Which of these 11 crystals of space group P4/mmm has a volume per atom of 20.81 Å³, to within 0.50 Å³? To find out, we calculate the volume per atom for one candidate at a time, using PBE in VASP. For each candidate, the mean atomic mass is already available. The table below lists it.

```
candidate  mean atomic mass (u)
BaTlH5                       50
Al2W2O                       88
MgC                          18
Lu2Si3P                      78
Zn2GaO2                      46
ZrMo2C2                      61
Ca2SeO                       44
GaAl3N4                      26
Ge2SnP2                      65
Al3Ga3N2                     40
Mg2O                         22
```

Among crystals of space group P4/mmm, a higher mean atomic mass mostly goes together with a larger volume per atom, as earlier results show. This gives us a useful hint for choosing the next candidate.

1. The first candidate is Lu2Si3P. Its volume per atom comes out as 32.99 Å³.
2. To bring the value down, a crystal with a lower mean atomic mass is needed. Ca2SeO, with a mean atomic mass of 44 u, gives 21.12 Å³.

This lies close enough to 20.81 Å³, so the search ends with this crystal after two runs.